Which of the 14 crystals that contain potassium has a band gap of 4.0 eV, within 0.3 eV? We calculate the band gap of one candidate after another with r2SCAN in GPAW.

We begin from the mean nearest-neighbour distances obtained in earlier calculations, shown for each candidate in the table that follows.

```json
[
  {"candidate": "KNbS3 (cubic perovskite)", "mean nearest-neighbour distance (Å)": 2.63},
  {"candidate": "KNaNiF6 (F-43m)", "mean nearest-neighbour distance (Å)": 2.00},
  {"candidate": "K2AlF5 (P4/mmm)", "mean nearest-neighbour distance (Å)": 2.05},
  {"candidate": "K2AgBiCl6 (Fm-3m)", "mean nearest-neighbour distance (Å)": 2.88},
  {"candidate": "K2LiScCl6 (Fm-3m)", "mean nearest-neighbour distance (Å)": 2.69},
  {"candidate": "K2TaCl6 (Fm-3m)", "mean nearest-neighbour distance (Å)": 2.64},
  {"candidate": "KZn2Ga (F-43m)", "mean nearest-neighbour distance (Å)": 3.02},
  {"candidate": "KS (rock salt)", "mean nearest-neighbour distance (Å)": 3.19},
  {"candidate": "K2SiF6 (Fm-3m)", "mean nearest-neighbour distance (Å)": 1.96},
  {"candidate": "K2NaAlH6 (Fm-3m)", "mean nearest-neighbour distance (Å)": 2.03},
  {"candidate": "RbKCd2F6 (Fm-3m)", "mean nearest-neighbour distance (Å)": 2.38},
  {"candidate": "KNbCdWO6 (F-43m)", "mean nearest-neighbour distance (Å)": 2.12},
  {"candidate": "KCdI3 (cubic perovskite)", "mean nearest-neighbour distance (Å)": 3.21},
  {"candidate": "KHf2BiO6 (Fm-3m)", "mean nearest-neighbour distance (Å)": 2.22}
]
```

Among crystals that contain potassium, a larger mean nearest-neighbour distance has mostly gone together with a smaller band gap in earlier results. This trend, which we apply only within crystals that contain potassium, guides our choice.

Beginning with K2SiF6, we find a band gap of 8.6 eV.

The result is too high, so we pick K2LiScCl6, which has a larger mean nearest-neighbour distance of 2.69 Å. Its calculation gives 4.2 eV.

This crystal satisfies the target of 4.0 eV, which ends the search.